Which of 11 films that contain zinc has a surface energy of 0.886 J/m², within 0.030 J/m², is settled here by calculating the candidates one after another with r2SCAN in the unnamed plane-wave code. Values of the mean nearest-neighbour distance, known from earlier calculations, are collected below for all candidates.

| candidate | crystal structure | film | mean nearest-neighbour distance (Å) |
|---|---|---|---|
| Zn4CdTeSe4(010) | Imm2 | 6.2 Å | 2.464 |
| ZnSiO3(11-20) | R-3 | 7.1 Å | 1.753 |
| Mg2ZnCd2S5(100) | Imm2 | 8.0 Å | 2.392 |
| MnZn4Se5(11-20) | R3m | 4.1 Å | 2.382 |
| ZnCdTe2(010) | Cm | 8.8 Å | 2.656 |
| Zn3Hg2Se5(100) | Imm2 | 6.2 Å | 2.455 |
| Zn2CdHg3Se3S3(10-10) | P31m | 18.5 Å | 2.431 |
| CaZnBiF(100) | P4/nmm | 4.2 Å | 2.416 |
| MgZn4O5(110) | I4/mmm | 6.4 Å | 2.109 |
| Mg2ZnSe2S(100) | Cmc2_1 | 12.3 Å | 2.429 |
| ZnGeO3(100) | Pnma | 5.1 Å | 1.848 |

Within films that contain zinc, earlier results show that the surface energy is mostly lower where the mean nearest-neighbour distance is larger. This tendency guides the selection.

1. A first calculation for ZnCdTe2(010) yields 0.270 J/m².
2. Too low a result points to a smaller mean nearest-neighbour distance, and MgZn4O5(110), at 2.109 Å, is calculated next, yielding 0.891 J/m².

MgZn4O5(110) meets the target with 0.891 J/m², after two runs.